Screening crystals that contain titanium by density of states near the Fermi level

We calculate the density of states near the Fermi level of 12 crystals that contain titanium one after the other with PBEsol+SOC in VASP, until a value lies within 0.030 states/eV per atom of 0.326 states/eV per atom. The structures had been relaxed with r2SCAN before these calculations. The mean atomic mass of each candidate is known in advance:

```
candidate,structure,mean atomic mass (u)
TiNbC2,P4/mmm,41
TiAl3,Cu3Au type,32
Ti3Sn,Pmmn,66
HfTi2NbN4,P4/mmm,53
TiIr3,Cu3Au type,156
TiCoGe,P-62m,60
Ti3Ru4,I4/mmm,78
ZrHfTi2N2,Amm2,66
TiWSiC3,P3m1,49
Ti2Zn,P6_3/mmc,54
TiS,NiAs type,40
TiNbAl6,Cmmm,38
```

Earlier results show a trend for crystals that contain titanium. Those whose mean atomic mass is higher mostly have a higher density of states near the Fermi level, and this guides the selection. First, TiWSiC3 is calculated. Its density of states near the Fermi level is 0.391 states/eV per atom. To bring the value down, TiNbC2 is chosen for its lower mean atomic mass of 41 u. It yields 0.330 states/eV per atom. This crystal meets the target of 0.326 states/eV per atom, and the search stops here.